# Finding the thickness of a film with (11-20) faces that gives CoPtO2 (R-3m) a chosen mean nearest-neighbour distance

At which thickness of a film with (11-20) faces does the mean nearest-neighbour distance of CoPtO2 (R-3m) come to 1.862 Å? The tolerance is 0.001 Å. To answer this, I ran PBEsol calculations in Quantum ESPRESSO. Results can be computed for 4.2, 5.6, 7 and 8.4 Å, but not for any other setting.

I started at 8.4 Å. This gives 1.890 Å. A value above the target at the end of the range leaves only one direction open. The run with 7 Å comes next and gives 1.885 Å.

The result is closer to the target, but not close enough. I continued in the same direction to 4.2 Å. There the result is 1.862 Å. This is within the tolerance. The search is complete.